Using VASP with PBE+rVV10L, runs at several values of the strain along [11-20] under uniaxial stress are made until the mean nearest-neighbour distance of SnS2 (CdI2 type) is within 0.0010 Å of 2.5762 Å. Runs are available only at the following settings: -3, -2, -1 and 0 %.

Starting at 0 %, the calculation gives 2.5920 Å. Going to -2 % is the natural next step, because the value is too high and stretching a crystal usually moves its atoms apart. The run at -2 % gives 2.5755 Å. This is close enough to 2.5762 Å, so no further runs are needed. An interpolation between the runs puts the point of exactly 2.5762 Å at about -1.92 %.